In this example we ask at which biaxial strain in the (0001) plane the minimum direct gap of AlBN2 (R3m) reaches 4.012 eV, within 0.004 eV. We answer the question with calculations using TPSS in VASP 6.6.1. Only the settings -2, -1, 0, +1 and +2 % are available for the calculations.

A first calculation is made at -2 %. The result is 3.867 eV. With the first run at an end of the range and its result too low, the remaining candidates lie on one side. 0 % is run next and gives 3.982 eV. The direction was correct, but the target has not yet been reached. Continuing to +1 %, we obtain 4.010 eV. This is within the tolerance of the target, so the search ends here after three runs.